My question here is simple: what strain along [010] under uniaxial stress brings the density of Hf3NbO8 (Amm2) to 9.84 g/cm³, give or take 0.01 g/cm³? To find out, I ran PBEsol calculations in VASP. The settings available to me were limited to -3, -2, -1 and 0 %.

At -2 %, the result is 9.86 g/cm³. So far the value was too high. It is well established that stretching a crystal usually lowers its density, so the next setting to try was -1 %, and it gave 9.83 g/cm³. That result lies within the tolerance, so two runs were all it took. By interpolation between the runs, 9.84 g/cm³ itself lies at about -1.33 %.